Here we search for the biaxial strain in the (100) plane that gives CrN (I4/mmm) a strain normal to the plane of 1.69 %, within 0.20 %, using PBEsol in VASP 6.6.1. Only the settings -2.4, -1.2, +1.2 and +2.4 % are available for runs.

A first run at +2.4 % gives -1.78 %. So far the result is too low. We know that a crystal that is stretched in a plane usually gets thinner across it, so we move to -1.2 % and get 0.85 %. Draw a straight line through the last two results: it hits the target near -2.3 %. The nearest setting we can use is -2.4 %, and it gives 1.77 %. That meets the target: -2.4 % gives 1.77 %, after three runs.

The following table summarises each run in the order of calculation.

```
strain (%)  normal strain (%)
2.4                     -1.78
-1.2                     0.85
-2.4                     1.77
```